For As2S3 (single layer), the strain along the line at right angles to a shortest lattice vector under uniaxial stress is adjusted until the calculated electron affinity lies within 0.005 eV of 3.703 eV. All runs use PBEsol+D3 in SIESTA 5.4.2. Only the settings -2, -1, 0, +1 and +2 % can be computed.

Run 1: at 0 %, result 3.735 eV. The value is above the target. To find which way the setting must move, a second run is made at −2 %, which gives 3.664 eV. Assuming a straight line through the last two results, the target lies near −0.9 %. The run is made at the closest available setting, −1 %, and gives 3.701 eV. With this result the target of 3.703 eV is reached within the tolerance, and the search stops.